I looked for the pressure at which Al2B2SbN3 (P3m1) has a lattice parameter a of 3.082 Å, allowing 0.006 Å either way, using PBEsol in VASP. Please keep in mind that the runs are restricted to 0, 5, 10, 15 and 20 GPa.

The calculation at 20 GPa, the first of the series, gave 2.993 Å. With the result too low, I relied on the fact that pressure usually shortens the lattice parameters. That points towards 10 GPa, which gave 3.050 Å. A linear estimate based on the last two runs gives about 4.4 GPa, so I took the nearest available setting, 5 GPa. It gave 3.084 Å. As this is within the tolerance, no further runs were needed. The search took three runs in total.